### Solution: choosing one of the crystals of space group R3m by its minimum direct gap

The task is to pick from 13 crystals of space group R3m one whose minimum direct gap is 2.65 eV, to within 0.10 eV. I run LDA calculations in Quantum ESPRESSO for one candidate after another. Before these calculations, I relaxed the crystal structures with PBEsol. For every candidate the mean atomic mass is known beforehand:

| candidate | mean atomic mass (u) |
|---|---|
| ZnBe3Te4 | 75.35 |
| Cd3PbTe4 | 131.85 |
| Mg3ScGaO6 | 25.78 |
| Si2GeN4 | 26.40 |
| GeSiC2 | 31.18 |
| Y2Ni2SiTe | 75.15 |
| Y2ScInN4 | 49.20 |
| AlIn3N4 | 53.43 |
| InAlSb2 | 96.33 |
| GePb4TeSe4 | 134.49 |
| NaSbTeSe | 87.83 |
| Ge4SnTe2Se3 | 90.13 |
| Tl3SbS3 | 118.73 |

Among crystals of space group R3m, a higher mean atomic mass has mostly gone with a smaller minimum direct gap in earlier results, and this guides my choice. I begin with AlIn3N4 and get a minimum direct gap of 0.16 eV. Since that falls short, I pick Mg3ScGaO6, with the lower mean atomic mass of 25.78 u. Its result is 2.72 eV. This is the crystal I was looking for, found after two runs.